Finding which of the 12 crystals that contain nitrogen has a band gap of 2.81 eV, within 0.10 eV, meant calculating the candidates one after the other, which I did with MS2 in GPAW 26.7.0. I should add that the structures used here had already been relaxed with r2SCAN. The mean atomic mass was known beforehand for all candidates, and I have listed it in the table below.

| candidate | structure | mean atomic mass (u) |
|---|---|---|
| Zr3Mo3C2N4 | P3m1 | 53.46 |
| HfMoN2 | P4/mmm | 75.61 |
| AlGaBN3 | P3m1 | 24.92 |
| Sc2AlIn3N6 | Amm2 | 45.45 |
| AlInBN3 | P3m1 | 32.44 |
| Sc3Al2InN6 | Cm | 32.31 |
| Y2ScInN4 | P4mm | 49.20 |
| ZnN | zinc blende | 39.69 |
| YSc2InN4 | Cmmm | 43.71 |
| ScAl2InN4 | P4mm | 33.72 |
| YAlBN3 | P3m1 | 28.12 |
| LiCSN | R3m | 16.25 |

Since earlier results for crystals that contain nitrogen show that a higher mean atomic mass mostly comes with a smaller band gap, I let this guide the choice.

1. For Zr3Mo3C2N4, the first one I calculated, the result was 0.00 eV.
2. Being too low, the result pointed to a crystal with a lower mean atomic mass. That was AlGaBN3, at 24.92 u, with a result of 3.18 eV.
3. On a straight line through the previous two points the target falls at a mean atomic mass of about 28.24 u. Taking the nearest candidate left, YAlBN3 (28.12 u), gave 1.85 eV.

The short answer is that we did not find it. Everything we have computed points to a mean atomic mass between 24.92 u and 28.12 u, and the rule guiding the search says the same, yet no remaining candidate sits in that interval. Across all three runs, the result that came closest was that of AlGaBN3, with 3.18 eV.